We want to find, among 12 crystals that contain tungsten, one with a formation energy of −2.203 eV/atom (within 0.060 eV/atom). Each candidate is calculated in turn using r2SCAN in the unnamed plane-wave code.

The table below lists the mean nearest-neighbour distance of each candidate, as known from earlier calculations.

\begin{tabular}{lrr}
\hline
candidate & structure & mean nearest-neighbour distance (Å) \\
\hline
W2Si3Ge & Cmmm & 2.6066 \\
TaW & CsCl type & 2.7939 \\
Ti2CuW & P4/mmm & 2.6972 \\
TaWMo2 & F-43m & 2.7604 \\
WMoSiGe3 & Amm2 & 2.6393 \\
WMoN2 & Pmm2 & 2.1651 \\
AgWO3 & cubic perovskite & 2.1096 \\
Ti3Al8W & Amm2 & 2.6935 \\
Ta2PtW & P4/mmm & 2.7922 \\
TiWMoC2 & R3m & 2.1157 \\
Nb3W5 & Im-3m & 2.7811 \\
WMoO6 & P4/nmm & 1.8042 \\
\hline
\end{tabular}

Earlier results for crystals that contain tungsten suggest that a larger mean nearest-neighbour distance usually goes with a higher formation energy, and we use that to guide the choice.

First up is WMoN2, and its formation energy is −0.299 eV/atom. Since the result is too high, I moved to a crystal with a smaller mean nearest-neighbour distance, namely WMoO6 (1.8042 Å), which gives −2.174 eV/atom. With this result the crystal counts as a match for −2.203 eV/atom, and no further candidates need to be checked.